Goal: find the pressure at which CsScTl2F6 (I4/m) has a band gap of 4.31 eV (±0.02 eV). All runs used r2SCAN in VASP 6.6.1. Runs are only available at 0, 2, 4 and 8 GPa.

I started at 0 GPa and got 4.50 eV.

The value from the first run, at the edge of the available settings, is too high. That leaves one direction only, and 4 GPa gives 4.30 eV.

That is within the tolerance, so the search stops here.